We search 13 crystals of space group Pm that contain phosphorus for a shear modulus of 31.8 GPa within 1.0 GPa, computing one candidate at a time with PBEsol in VASP.

The following table shows, for each candidate, the volume per atom that earlier calculations report.

```
candidate    volume per atom (Å³)
Al2In2AsP3                  23.47
AlIn3As2P2                  25.31
K4Na4AsPCl2                 28.81
Ga4AsP3                     20.68
In4AsP3                     26.05
AlInAsP                     24.02
Ag6AsPSe8                   23.74
Al2Ga2Sb3P                  26.62
Al4AsP3                     21.05
Ga4Sb2AsP                   24.69
In3SbAsP                    29.25
Al3InAs2P2                  22.81
AlGa2InAsP3                 22.08
```

Earlier results for crystals of space group Pm that contain phosphorus show that a larger volume per atom mostly goes with a lower shear modulus. We use this to choose the next candidate. For Al3InAs2P2, the first candidate, you obtain 38.8 GPa. The value is too high. Next is AlInAsP, whose volume per atom of 24.02 Å³ is larger, and the result is 35.0 GPa. From a linear estimate, the target sits at a volume per atom of about 25.04 Å³. AlIn3As2P2, with 25.31 Å³, is the nearest candidate left and gives 32.1 GPa. The value is close enough to 31.8 GPa, so this crystal is the answer.